The aim is to find the pressure at which the lattice parameter c of Si2GeSn (P3m1) reaches 6.748 Å, within 0.005 Å. Calculations with GFN1-xTB in tblite 0.8.0 are used to answer this. Runs can be performed at 0, 1, 2 and 4 GPa, and at no settings in between.

Starting from 0 GPa, the first result is 6.773 Å. At this point the result is too high. It is known that pressure usually shortens the lattice parameters. This points the search toward 2 GPa, where the value is 6.724 Å. According to a straight line through the previous two runs, the target lies at about 1.0 GPa. At 1 GPa, the setting closest to this, the calculation gives 6.748 Å. The value of 6.748 Å at 1 GPa satisfies the target of 6.748 Å, and the search is complete after three runs.

The table below lists all runs described above, in the order in which they were made.

```
pressure (GPa),c (Å)
0,6.773
2,6.724
1,6.748
```